This search looks for a crystal with a minimum direct gap of 4.7 eV, within 0.1 eV, among 11 crystals that contain chlorine. Each candidate is calculated separately with PBE+D4 as implemented in CP2K. The candidates and their mean nearest-neighbour distance, known from earlier calculations, are as follows.

```
candidate      structure  mean nearest-neighbour distance (Å)
Cs3Sb2Cl9          P-3m1                                 2.87
Sr2NCl              R-3m                                 2.74
CaCl2           fluorite                                 2.90
LiICl2              R-3m                                 2.33
Rb2CaH2Cl2        P4/mmm                                 2.70
Cs2Rb2BrCl3         P4mm                                 3.54
LiCl           rock salt                                 2.54
KCl            CsCl type                                 3.28
BaCdCl2F2           R-3m                                 2.51
CuCl         zinc blende                                 2.33
K2BrCl            P4/mmm                                 3.24
```

Among crystals that contain chlorine, a larger mean nearest-neighbour distance has in earlier results mostly gone with a larger minimum direct gap, and the choice is made accordingly.

Starting with Cs3Sb2Cl9, the calculated minimum direct gap is 2.4 eV. The result is too low. The next candidate therefore has a larger mean nearest-neighbour distance: KCl, at 3.28 Å, which gives 5.2 eV. A straight line through the last two results places the target at a mean nearest-neighbour distance of about 3.21 Å. Of the remaining candidates, K2BrCl comes closest, at 3.24 Å, and gives 4.7 eV. The result agrees with the target of 4.7 eV within the tolerance, and this crystal is therefore the one that was sought.